### The mean nearest-neighbour distance of Ba2Bi2O5 (P2_1/c) as the biaxial strain in the (001) plane is varied

In this exercise we ask at which biaxial strain in the (001) plane the mean nearest-neighbour distance of Ba2Bi2O5 (P2_1/c) reaches 2.2300 Å, within 0.0020 Å. We answer the question with r2SCAN calculations in VASP. Only -2.4, -1.2, 0, +1.2 and +2.4 % are available as settings for the runs, and any answer must be chosen from among them.

The first calculation, at 0 %, yields 2.2122 Å. Our current result is too low, and we know that stretching a crystal usually moves its atoms apart. This tells us which side of the range to search, and the next run, with +1.2 %, gives 2.2216 Å. The linear estimate based on the last two runs is about +2.3 %. Since +2.4 % is the nearest setting we have, we run there and find 2.2311 Å. Since the value now falls within the tolerance, no further runs are needed, and the search finishes after three runs.

The table below lists every run described above, in the order in which it was carried out.

```
strain (%)  mean nearest-neighbour distance (Å)
0                                        2.2122
1.2                                      2.2216
2.4                                      2.2311
```